# Biaxial strain in the (0001) plane required for a target band gap of Sc2GaInO6 (R3)

Calculations with PBEsol in Quantum ESPRESSO determine the biaxial strain in the (0001) plane at which the band gap of Sc2GaInO6 (R3) comes to 3.247 eV, within 0.007 eV. Runs can be performed at -3.6, -2.4, -1.2 and 0 % and at no other setting.

The search begins at −1.2 %, giving 3.323 eV. The result exceeds the target, and one run cannot show the way, so a run at −3.6 % follows. It yields 3.392 eV. The change went the wrong way. At 0 %, on the other side, the result is 3.250 eV. The result is within the tolerance, so the search stops here, after three runs.